## Which of the films that contain sodium meets a surface energy target

Question: which of 11 films that contain sodium has a surface energy of 1.645 J/m², within 0.050 J/m²? The surface energy is calculated for one candidate at a time with r2SCAN in the unnamed code.

Known mean nearest-neighbour distance per candidate, taken from previous calculations:

```
candidate,crystal structure,film,mean nearest-neighbour distance (Å)
NaCoO2(11-20),R-3m,10.1 Å,1.982
NaSnP(11-20),P6_3mc,5.9 Å,2.633
NaBiS2(11-20),R-3m,4.1 Å,2.572
NaNbO3(11-20),R3c,8.2 Å,1.941
Na4MgTe2Cl2(100),I4/mmm,8.8 Å,2.763
NaLiCl2(11-20),R-3m,7.5 Å,2.449
Na2In3AgS6(010),C2/m,11.3 Å,2.540
ThNa2F6(10-10),P-62m,20.7 Å,2.258
NaAlO2(11-20),R-3m,8.6 Å,1.957
Th3Na(111),Cu3Au type,8.6 Å,3.445
NaTaO3(11-20),R3c,8.2 Å,1.990
```

Earlier results for films that contain sodium show that a larger mean nearest-neighbour distance mostly goes with a lower surface energy. This guides the choice of the next candidate. First run on NaTaO3(11-20): 1.399 J/m². Since the value is below the target, NaAlO2(11-20) follows, with its smaller mean nearest-neighbour distance of 1.957 Å. It gives 1.611 J/m². This crystal meets the target within tolerance, found after two runs. End of search.